Here, r2SCAN calculations in GPAW 26.7.0 locate the share of W replaced by Mo that gives W2SeS3 (single layer) an effective electron mass of 0.431 mₑ to within 0.007 mₑ. Runs are possible at 0, 25, 50, 75 and 100 % only.

At 50 %, the first calculation gives 0.396 mₑ.

The result lies below the target. A second run at 100 % shows the direction and gives 0.460 mₑ.

The last two runs, joined by a straight line, point to about 77 %. The search takes 75 %, the nearest available, and obtains 0.429 mₑ.

The value falls within the tolerance of the target, which ends the search.

The table that follows collects the runs described above in chronological order.

| share replaced (%) | electron mass (mₑ) |
|---|---|
| 50 | 0.396 |
| 100 | 0.460 |
| 75 | 0.429 |